**Adjusting strain along [010] under uniaxial stress to reach a set transverse strain in Sr2ZnWO6 (P2_1/c)**

The aim was to find the strain along [010] under uniaxial stress at which the transverse strain of Sr2ZnWO6 (P2_1/c) reached -0.41 %, within 0.04 %. Calculations with PET-MAD-S 1.6 in UPET were used to answer this. The workflow allowed runs at -1.5, -0.75, +0.75 and +1.5 % and at no other settings.

Starting at +0.75 %, the calculated value was -0.20 %.

Because a crystal that is stretched in one direction usually shrinks across it, a result that was too high indicated which side to search next. The workflow ran +1.5 % and obtained -0.41 %. With the result within the tolerance around the target of -0.41 %, the search was complete after two runs.